# A target mean nearest-neighbour distance among crystals that contain selenium

One at a time, 14 crystals that contain selenium are calculated with PBE+D3 in VASP 6.6.1 until one gives a mean nearest-neighbour distance of 2.445 Å within 0.020 Å. The table below lists the known mean atomic mass of every candidate.

| candidate | structure | mean atomic mass (u) |
|---|---|---|
| Ga4TeSe2S | P3m1 | 75 |
| NaInSe2 | R-3m | 74 |
| InSe | P-6m2 | 97 |
| Cd4Te2SeS | Pmm2 | 102 |
| GeSe2 | Ibam | 77 |
| Sb2TeSe2 | R3m | 106 |
| SiSe2 | Ibam | 62 |
| Zn2SeS | P3m1 | 60 |
| SnSe2 | Ibam | 92 |
| In4Te2SeS | P3m1 | 103 |
| LiAsSe2 | Cc | 60 |
| In4Se3S | P3m1 | 91 |
| Be3Cd3Se5S | P3m1 | 66 |
| Ga4TeSeS2 | P3m1 | 69 |

Guided by earlier results for crystals that contain selenium, in which a higher mean atomic mass mostly accompanies a larger mean nearest-neighbour distance, the search picks candidates accordingly.

Starting with Ga4TeSe2S yields 2.472 Å. Next is Ga4TeSeS2, whose mean atomic mass of 69 u is lower. Its result is 2.449 Å. Matching the target of 2.445 Å, this crystal is the one sought, found after two runs.